Goal: a density of 8.89 g/cm³ ± 0.01 g/cm³ for NiCu4 (R-3m), by varying the strain along [0001] under uniaxial stress. Calculations: MEAM, LAMMPS. The search is restricted to the settings -2.4, -1.2, 0, +1.2 and +2.4 %.

Start at 0 %, which gives 8.95 g/cm³. So far the value is too high, and stretching a crystal usually lowers its density. This points to +1.2 %, giving 8.89 g/cm³. The result is close enough to 8.89 g/cm³, so the search is complete after two runs.